Search over pressure for a wanted volume per atom of H3C8N2O2 (P2_1)

Calculations with rVV10 in the unnamed code were used to find the pressure at which H3C8N2O2 (P2_1) has a volume per atom of 8.8 Å³, within 0.1 Å³. The answer has to be looked for among 0, 1.5, 3 and 6 GPa, since runs are possible at these settings only.

At 0 GPa, the first run gave 10.6 Å³. So far the value is too high. The next setting, 3 GPa, was picked on the side indicated by the fact that pressure lowers the volume per atom, and it gave 9.4 Å³. Going further in the same direction, a run at 6 GPa was made, giving 8.8 Å³. This lies within the tolerance, and the search was stopped after three runs.